### K4TaSbO6 (P3): finding the right strain along [0001] under uniaxial stress for a target band gap

This search looks for the strain along [0001] under uniaxial stress that brings the band gap of K4TaSbO6 (P3) to 4.316 eV (tolerance 0.020 eV). Calculations use HSE06@PBE in GPAW. Before these calculations, all structures had been relaxed with PBE. The available settings are limited to -4.5, -3, -1.5 and 0 %, and the answer must be sought among these.

At 0 % the first run comes out at 4.184 eV.

First run was at the edge of the available settings, and the value fell short. That leaves only settings on one side to try. Running -1.5 % next: 4.280 eV.

That moved toward the target but fell short, so a run further on at -3 % gives 4.356 eV.

This search ends without a match. The target, 4.316 eV, lies between the results of the neighbouring settings -3 % and -1.5 %, and neither is close enough. -1.5 % comes nearest, giving 4.280 eV. A linear estimate puts 4.316 eV at roughly -2.2 %.